### Choosing the biaxial strain in the (100) plane at which Sb2Se3 (Pnma) attains a required density

We want the biaxial strain in the (100) plane at which Sb2Se3 (Pnma) has a density of 6.16 g/cm³, within 0.01 g/cm³. To find it, runs are made with PBE+D3(BJ) in VASP. A run may be requested at -2, -1, 0, +1 and +2 %, but not at any other setting.

At 0 %, the starting point, the result is 6.05 g/cm³. The current value is too low. It is known that stretching a crystal usually lowers its density, so the appropriate next step is -1 %, for which the value is 6.11 g/cm³. A straight line through the last two runs reaches the target at about -1.8 %. The nearest available setting is -2 %, which gives 6.16 g/cm³. The value lies inside the tolerance, so the search finishes with three runs.

Below, the runs just described are listed in the order in which they took place.

| strain (%) | density (g/cm³) |
|---|---|
| 0 | 6.05 |
| -1 | 6.11 |
| -2 | 6.16 |